For WMo (CsCl type), which share of Mo replaced by Pb brings the lattice parameter a to 3.190 Å, within 0.003 Å? Each trial is an r2SCAN calculation in VASP 6.6.1. The available settings are 0, 6.25, 12.5 and 25 %. There are no runs at any other setting.

The first run is at 6.25 % and gives 3.177 Å.

Too low, and one run alone gives no direction. At 12.5 % the result is 3.190 Å. Inside the tolerance. The search finishes after two runs.